The target is a mean nearest-neighbour distance of 2.01 Å, with a tolerance of 0.02 Å. There are 10 crystals of four elements to choose from. We calculate them one at a time, with HISS in the unnamed plane-wave code.

Before starting, look at the mean atomic mass. The table gives it for all candidates.

```
candidate   structure  mean atomic mass (u)
ZrNb2CN2       I4/mmm                  52.8
Ga2TeSeS           Cc                  75.6
SrCaGe2O6      P4/mmm                  36.9
Sc2TaN3O         Immm                  47.0
AlFeAu2O4        R-3m                  67.6
La2SnPbO2        P4mm                 106.0
Zr2HfAlN         Cmcm                  80.4
ZnInAsTe          R3m                  95.7
BaSrPb2O6        Imm2                  73.5
Al2Ag2SeS3         C2                  55.6
```

The mean atomic mass is a good guide here. For crystals of four elements, earlier results show that a higher mean atomic mass mostly means a larger mean nearest-neighbour distance. We choose candidates with this in mind.

We start with ZrNb2CN2. The calculation gives 2.18 Å. The target is lower than this. We move to a crystal with a lower mean atomic mass. That is SrCaGe2O6, at 36.9 u. The result is 2.02 Å. This crystal fits. The search is over.